# Matching a target minimum optical phonon frequency among crystals of space group P-6m2 that contain bismuth

Using PET-MAD-S 1.6 in UPET 0.3.1, we calculate the minimum optical phonon frequency of 10 crystals of space group P-6m2 that contain bismuth one after another until one reaches 69 cm⁻¹ within 1 cm⁻¹.

The following table gives the bulk modulus of each candidate as obtained in earlier calculations.

| candidate | bulk modulus (GPa) |
|---|---|
| Na6BiP | 21.45 |
| K6BiSb | 12.45 |
| Na6BiSb | 19.82 |
| Na6BiAs | 20.29 |
| BaLiBi | 24.44 |
| Y2BiP3 | 78.30 |
| CuPd2Bi | 108.47 |
| Ca2Y2Bi2C | 47.56 |
| Ti4AlBiC2 | 125.59 |
| Ag2SnBi | 63.77 |

Among crystals of space group P-6m2 that contain bismuth, a higher bulk modulus mostly goes with a higher minimum optical phonon frequency in earlier results. We use this trend to choose the next candidate.

1. The search begins with Na6BiAs, which yields 42 cm⁻¹.
2. Being below the target, this points to a crystal with a higher bulk modulus, and Ag2SnBi, at 63.77 GPa, yields 29 cm⁻¹.
3. For Ag2SnBi, the value departs from the target instead of approaching it, so bulk modulus only partly guides the choice. We proceed with further candidates. Since the result is too low, the next candidate has a higher bulk modulus. For Ti4AlBiC2 (125.59 GPa), we obtain 69 cm⁻¹.

This crystal meets the requirement, and no further candidates need checking.